**Looking through crystals of space group Fd-3m for a crystal with a given maximum zone-centre phonon frequency without LO shift**

We search 13 crystals of space group Fd-3m for one with a maximum zone-centre phonon frequency without LO shift of 207.17 cm⁻¹ to within 20.00 cm⁻¹, running MACE-MPA-0 calculations in MACE 0.3.16 one candidate at a time. From earlier calculations we already know the volume per atom of each candidate:

```
candidate,volume per atom (Å³)
Co3S4,14.3
LiPb,25.8
Hf3N4,13.1
KFe2S6,20.1
CsSe2O6,13.9
SnS2,23.8
AlCd,20.6
In3O4,14.9
AuO2,16.3
Ta2Zn2O7,12.5
RbOs2S6,23.5
LiGa,15.2
NaIn,25.9
```

We let earlier results for crystals of space group Fd-3m guide the choice. In those, the ones with a larger volume per atom mostly have a lower maximum zone-centre phonon frequency without LO shift.

First up is LiGa. Its maximum zone-centre phonon frequency without LO shift is 337.89 cm⁻¹. We need to come down, so we try a larger volume per atom: KFe2S6 at 20.1 Å³, which gives 358.51 cm⁻¹. The rule of thumb does not hold for KFe2S6, whose result moved away from the target. Other factors besides the volume per atom matter, so we carry on. With the result above the target, the next choice is RbOs2S6, which has a larger volume per atom of 23.5 Å³. Its result is 372.68 cm⁻¹. The result for RbOs2S6 moved away from the target, against the rule of thumb, so the volume per atom is not all that counts. The search goes on. Since the result is above the target, we pick a crystal with a larger volume per atom, namely LiPb (25.8 Å³). It gives 203.11 cm⁻¹. With this result within the tolerance, we have found our crystal after four runs in total.